At which strain along [110] under uniaxial stress does the volume per atom of Li3PS4 (I-42m) reach 19.150 Å³, within 0.006 Å³? We answer this with RPBE+D3 calculations in GPAW. The setting must come from the list -2, -1, 0, +1 and +2 %, as these are the only values at which a run is possible.

We start the search at 0 %, which gives 19.182 Å³. So far the value is too high. Given that stretching a crystal usually gives it more volume, the search turns to -1 %, where the calculation yields 19.150 Å³. The result is close enough to the target of 19.150 Å³, so no further run is needed.